Protocol: setting the mean nearest-neighbour distance of GaBi (zinc blende) through the strain along [001] under uniaxial stress

We look for the strain along [001] under uniaxial stress that brings the mean nearest-neighbour distance of GaBi (zinc blende) to 2.805 Å within 0.001 Å, calculating with PET-OMat-S in UPET 0.3.1. We can perform runs at -1.6, -0.8, 0, +0.8 and +1.6 %, but at no other settings.

The first run, at -0.8 %, gives 2.801 Å. So far the result is too low. It is known that stretching a crystal usually moves its atoms apart. The search therefore continues with 0 %, and the calculation returns 2.802 Å.

From the last two results a linear estimate of +2.40 % follows. The nearest available setting to this is +1.6 %, which gives 2.808 Å. A straight line through the last two runs reaches the target at about +0.80 %. The nearest available setting is +0.8 %, which gives 2.805 Å. With this the target of 2.805 Å is met within the tolerance, and the search is complete.